Target: a minimum direct gap of 1.94 eV ± 0.01 eV for AlAs (zinc blende). Parameter varied: biaxial strain in the (110) plane. Method: PBEsol, FLEUR. Before these calculations, all structures were relaxed with r2SCAN. Calculations can be carried out at the following settings only: -1.6, -0.8, 0, +0.8 and +1.6 %.

An initial run at 0 % returns 1.90 eV. Too low. To learn which direction raises it, the next run is at -1.6 %, which gives 1.96 eV. The last two runs, joined by a straight line, place the target at about -1.07 %. At -0.8 %, the nearest setting available, the result is 1.94 eV. The value is within the tolerance, which ends the search after three runs.